# Selecting from crystals with the Heusler structure by density of states near the Fermi level

The target is a density of states near the Fermi level of 0.24 states/eV per atom, within 0.03 states/eV per atom, among 9 crystals with the Heusler structure. Each candidate is calculated separately with PBE in GPAW. The volume per atom of the candidates, taken from earlier calculations, is listed below.

| candidate | volume per atom (Å³) |
|---|---|
| TaWMo2 | 16.3 |
| Ti2RuRe | 14.9 |
| RbTl2Bi | 35.6 |
| VFe2Si | 11.2 |
| LiAg2Sn | 18.7 |
| LiMg2Pd | 17.1 |
| LiAl2Pd | 14.3 |
| AlNi2Mo | 12.9 |
| CoAg2Ru | 15.4 |

For crystals with the Heusler structure, earlier results link a larger volume per atom to lower values of density of states near the Fermi level in most cases, which guides the choice of candidate.

Calculated first, AlNi2Mo gives 0.87 states/eV per atom.

This is more than the target, which points toward a larger volume per atom. LiAg2Sn, with 18.7 Å³, gives 0.24 states/eV per atom.

That meets the target of 0.24 states/eV per atom, and the search stops after two runs.